# Formation energy across crystals of space group R3: a search for a target value

We search among 13 crystals of space group R3 for one with a formation energy of -2.2102 eV/atom within 0.0800 eV/atom, computing one candidate at a time with SevenNet-l3i5 in SevenNet.

For each candidate we already know the mean atomic mass, given below:

```
candidate    mean atomic mass (u)
TiIn3O6                      48.8
Al2Ga5BiO12                  40.2
GaIn2BiO6                    60.4
Sc2GaInS6                    46.7
FeNi3Si4                     43.0
Sc3AlGa4O12                  31.6
Y3TiO6                       41.1
Li2NbAsO6                    27.8
CaZnSn2O6                    43.9
NaLi3Nb4O12                  30.4
Co4Si3Ge                     49.1
MgIn2GeO6                    42.3
Ti2CdGeO6                    37.7
```

Earlier results for crystals of space group R3 show that those with a higher mean atomic mass mostly have a higher formation energy. This guides the choice of the next candidate. We start with Sc2GaInS6. The calculation gives -1.1683 eV/atom. This is too high, so we take a crystal with a lower mean atomic mass next: Ti2CdGeO6, whose mean atomic mass is 37.7 u. It gives -2.2260 eV/atom. The result lies within the tolerance. We take this crystal as the answer and end the search.